This report tracks a search among 10 crystals that contain scandium for a density of 7.4 g/cm³ within 0.3 g/cm³, using LDA in the unnamed plane-wave code, one candidate per run. The mean atomic mass is available for all candidates:

| candidate | structure | mean atomic mass (u) |
|---|---|---|
| ScCu2 | I4/mmm | 57.3 |
| ScZr | WC type | 68.1 |
| ScAl3 | I4/mmm | 31.5 |
| ScAs | rock salt | 59.9 |
| Sc2Al | P6_3/mmc | 39.0 |
| ScCo3B2 | P6/mmm | 40.6 |
| ScPd3 | Cu3Au type | 91.1 |
| Ba2ScCuO4 | P4/mmm | 55.9 |
| ScGa | Cmcm | 57.3 |
| ScIr | CsCl type | 118.6 |

In earlier results for crystals that contain scandium, the density is mostly higher where the mean atomic mass is higher. This is used to pick candidates.

1. The first candidate is Sc2Al, with a density of 3.2 g/cm³.
2. This is too low, so next is a crystal with a higher mean atomic mass: ScZr, with 68.1 u. It gives 5.1 g/cm³.
3. Since the value is too low, we pick ScPd3, whose mean atomic mass is higher at 91.1 u. The result is 10.2 g/cm³.

With all three runs done, the search has not reached its target of 7.4 g/cm³. The mean atomic mass sought should fall between 68.1 u and 91.1 u, as the results and the search rule indicate, but the untried candidates all lie outside that range. The closest value, 5.1 g/cm³, belongs to ScZr.